This entry determines, by LDA calculations in Quantum ESPRESSO, the strain along [001] under uniaxial stress at which BaCaCl2F2 (P4mm) attains a volume per atom of 18.86 Å³ within 0.01 Å³. The available settings are limited to -1.6, -0.8, 0, +0.8 and +1.6 %. No other settings can be run.

Beginning with 0 %, I get 18.81 Å³. I next try +0.8 %, because the current value is too low and stretching a crystal usually gives it more volume. The run gives 18.85 Å³. This result lies close enough to 18.86 Å³, and the search ends after two runs.